# Screening crystals that contain silver for a chosen value of elastic constant C13

We search 10 crystals that contain silver for an elastic constant C13 of 111 GPa, within 4 GPa, calculating one candidate at a time with PET-OMAD-S in UPET 0.3.1.

From earlier calculations, the formation energy of each candidate is already known, and the values are listed below.

| candidate | structure | formation energy (eV/atom) |
|---|---|---|
| CuAgRu | I4mm | 0.3818 |
| Cu2AgPd | P4/mmm | -0.0314 |
| SrZn2Ag2 | I4/mmm | -0.2034 |
| Ag9Au5 | P3m1 | -0.0070 |
| Ag6BiPS6 | R3 | -0.1209 |
| TlAgSe2 | I-42d | -0.1475 |
| GaAg2BSe4 | I-4 | -0.2381 |
| Ag5Pt3 | R-3m | -0.0003 |
| MgAg2SnSe4 | I-42m | -0.4404 |
| NaAgCl2 | P3m1 | -1.1187 |

To decide which candidate to try, we rely on earlier results for crystals that contain silver, in which those with a higher formation energy mostly also have a higher elastic constant C13. Beginning with Ag9Au5, we find an elastic constant C13 of 97 GPa. As this falls short, the next choice is Ag5Pt3, whose formation energy of -0.0003 eV/atom is higher, and its result is 109 GPa. This is the crystal we were looking for, so the search ends here after two runs.